Exercise: setting the density of states near the Fermi level of CuAuSb2 (P-3m1) by changing the thickness of a film with (10-10) faces

In this exercise, we look for the thickness of a film with (10-10) faces at which CuAuSb2 (P-3m1) has a density of states near the Fermi level of 0.348 states/eV per atom, to within 0.005 states/eV per atom. The calculations use PBEsol in VASP. The settings you can choose from are 3.7, 7.4, 11.1 and 14.9 Å, and nothing in between can be run.

We start at 11.1 Å and get 0.316 states/eV per atom. The value lies below the target, and one run alone does not show the direction. So we also calculate at 14.9 Å and get 0.351 states/eV per atom. The target is reached at 14.9 Å, with 0.351 states/eV per atom. In total, two runs were made.